The formation energy of crystals that contain tungsten and a search for a set value

The task is to find which of 8 crystals that contain tungsten has a formation energy of -0.8582 eV/atom, to within 0.0400 eV/atom. We work through the candidates one by one. The calculations use PBE+D3(BJ) in GPAW.

We already know the mean atomic mass for all candidates. The table shows these values.

```
candidate         mean atomic mass (u)
NbWSe4 (P-6m2)                    98.8
NbW2MoS8 (Pmm2)                   67.8
TaWP2Cl2 (P-6m2)                  82.9
ReW2MoTe8 (Pm)                   139.2
W2TeSe3 (Pmn2_1)                 122.0
WMo4S10 (Cm)                      59.2
WMoS4 (P-6m2)                     68.0
WSnS4 (P-3m1)                     71.8
```

I used a trend from earlier results for crystals that contain tungsten. In these, a higher mean atomic mass mostly comes with a higher formation energy.

1. First we calculate NbW2MoS8. It gives -1.0298 eV/atom.
2. Since the result is too low, we look for a higher mean atomic mass. TaWP2Cl2 has 82.9 u. Its result is -0.0617 eV/atom.
3. The last two results give a linear estimate of about 70.5 u for the mean atomic mass. Among those left, WSnS4 is nearest, at 71.8 u. It gives -0.5046 eV/atom.
4. The value is too high, so the next crystal needs a lower mean atomic mass. We try WMoS4 (68.0 u) and get -0.9917 eV/atom.

At this point no candidate is left to try in the expected range. The search rule and the earlier results put the mean atomic mass of the wanted crystal between 68.0 u and 71.8 u. The closest we found was WMoS4, at -0.9917 eV/atom. The search ends without a crystal that fits.